Finding a target band gap in crystals of four elements

Which of 10 crystals of four elements has a band gap of 1.59 eV, within 0.10 eV? We calculate the band gap one candidate at a time with HSE06@PBE in GPAW 26.7.0. Before the calculations, the structures were relaxed with PBEsol. Each candidate's mean atomic mass is given here:

| candidate | mean atomic mass (u) |
|---|---|
| Al2GaP2N (P3m1) | 33.27 |
| Ga2InAs2P (Imm2) | 72.51 |
| SiGeSn2O8 (Cmm2) | 38.84 |
| Mg2GeS2O2 (Cm) | 31.05 |
| Na2SnPbI6 (P4/mmm) | 113.33 |
| NaICl2O2 (Cmcm) | 42.13 |
| Na3LiH8N4 (C2) | 8.75 |
| YAlGa2P4 (Pm) | 47.40 |
| ZnHg2PbTe4 (Pmm2) | 148.02 |
| Ca6SbPN2 (P4/mmm) | 42.12 |

Earlier results show a trend for crystals of four elements. A higher mean atomic mass usually comes with a smaller band gap. We choose candidates with this in mind.

We calculate Na3LiH8N4 first and get 3.49 eV. Since the result is too high, the next candidate has a higher mean atomic mass: Ga2InAs2P, at 72.51 u, giving 1.06 eV. From the last two results, a straight line gives about 58.60 u for the mean atomic mass. We take YAlGa2P4 (47.40 u) and get 1.67 eV. This crystal fits, and the search is done after three runs.